Here the search runs over crystals, not settings: 13 crystals of space group I4/mmm, each calculated in turn with PET-OMat-S in UPET 0.3.1, until one has an elastic constant C44 of 91.05 GPa within 5.00 GPa. We start from the volume per atom values of the candidates, which come from earlier calculations:

| candidate | volume per atom (Å³) |
|---|---|
| Pd3Ru2Si10 | 15.810 |
| NbSi2 | 14.880 |
| Cu2Ir | 12.856 |
| SrLi2Ga2 | 22.407 |
| TaNiSi2 | 13.633 |
| Cs5Sr2Bi3 | 53.067 |
| Ni3Ru2Si10 | 14.092 |
| NiAgRu2 | 13.925 |
| CoPt2Si6 | 15.063 |
| CoPtMo2 | 14.186 |
| Hf4CN3 | 11.892 |
| CdPb2Te2Se | 32.382 |
| Co2NiCu | 11.081 |

We can use a trend from earlier results: in crystals of space group I4/mmm, a larger volume per atom usually comes with a lower elastic constant C44.

The calculation for Cu2Ir, the first candidate, gives 106.54 GPa. Too high. We pick a crystal with a larger volume per atom, Pd3Ru2Si10 (15.810 Å³), and get 11.33 GPa. Fitting a straight line to the last two points suggests a volume per atom of about 13.337 Å³. The candidate closest to that is TaNiSi2 (13.633 Å³): 33.13 GPa. After three runs, we stop. The results and the search rule point to a volume per atom between 12.856 Å³ and 13.633 Å³ for the wanted crystal. No candidate left untried has a value there. The nearest we found was 106.54 GPa, for Cu2Ir.